### Screening crystals of space group P3m1 for a target value of the bulk modulus

Among 10 crystals of space group P3m1, one is sought whose bulk modulus equals 25.7 GPa within 5.0 GPa. The candidates are calculated one after the other with PET-MAD-S 1.6 in UPET 0.3.1. Earlier calculations give the following values of mean nearest-neighbour distance for the candidates.

```
candidate     mean nearest-neighbour distance (Å)
MgGeN2                                     1.8724
Ta2Nb3VN6                                  2.1936
K2Pb2SbP                                   3.0402
Y3ScIn4B4N12                               1.8786
LiScSeS                                    2.5238
Zn2Cd2HgSe5                                2.5524
K3NaAu8                                    2.9864
Al2BSbP2                                   2.2208
Zn3CdTe2Se2                                2.5554
TaVGe                                      2.5737
```

Among crystals of space group P3m1, the bulk modulus has in earlier results mostly fallen as the mean nearest-neighbour distance rises, and the search is guided accordingly.

The first crystal calculated is Zn2Cd2HgSe5, with a result of 51.5 GPa. The value is too high. Taking TaVGe next, whose mean nearest-neighbour distance is 2.5737 Å and thus larger, gives 166.2 GPa. The result for TaVGe moved away from the target, contrary to the rule of thumb. The mean nearest-neighbour distance is therefore not all that determines the result. The search continues. As the value exceeds the target, the next candidate should have a larger mean nearest-neighbour distance. This is K2Pb2SbP, at 3.0402 Å, which gives 24.4 GPa. This lies within the tolerance, and the crystal is accordingly the one sought.